Which of 10 crystals of space group I4/mmm that contain aluminium has a density of 3.5 g/cm³, within 0.2 g/cm³? We calculate the density with PBE in VASP 6.6.1, one candidate at a time. The table below lists the mean atomic mass of each candidate, which is already known.

```
candidate	mean atomic mass (u)
TiAl2Ir	73.51
ZrAl8	34.12
Al2Si	27.35
TiAl2Rh	51.19
Al2Mo	49.97
Al10CuPt4	74.25
AlNi12SiGe2	56.54
TiAl2	33.94
TiAl2Co	40.19
Al2Fe	36.60
```

Earlier results for crystals of space group I4/mmm that contain aluminium show that those with a higher mean atomic mass mostly have a higher density as well. We use this to guide the choice among the candidates.

1. The first candidate is TiAl2Ir, and its density comes out at 8.3 g/cm³.
2. The result is above the target. We therefore move to a lower mean atomic mass and try TiAl2 (33.94 u), which gives 3.5 g/cm³.

This is the crystal that meets the target, found after two runs.